NaMgAs (P4/nmm): finding the right share of Mg replaced by Zn for a target maximum zone-centre vibration frequency

Goal for NaMgAs (P4/nmm): find the share of Mg replaced by Zn at which its maximum zone-centre vibration frequency reaches 291 cm⁻¹, within 5 cm⁻¹. We calculate this with PBEsol in VASP. The available settings are limited to 0, 25, 50, 75 and 100 %, and the answer must be sought among these.

Starting point 25 %, result 336 cm⁻¹. That is too high, and one run doesn't show which way to go, so we tried 50 % next. It gives 306 cm⁻¹. The last step helped but didn't reach the target. Next, 75 %, with 294 cm⁻¹. This falls within the tolerance of the target, and the search ends after three runs.